This section looks for the pressure at which SrCaSn2O6 (P4/mmm) has a volume per atom of 13.087 Å³. A deviation of 0.020 Å³ is allowed. The calculations use rigid-ion Morse in LAMMPS 22 Jul 2025. We were limited to runs at 0, 1.5, 3 and 6 GPa.

I started at 3 GPa. This gives 12.960 Å³. So far the result is too low. Since pressure lowers the volume per atom, the next setting should be 0 GPa. The run with 0 GPa gives 13.200 Å³. I drew a straight line through the last two results. It meets the target at about 1.4 GPa. The nearest setting is 1.5 GPa, which gives 13.077 Å³. This is within the tolerance. The search is complete.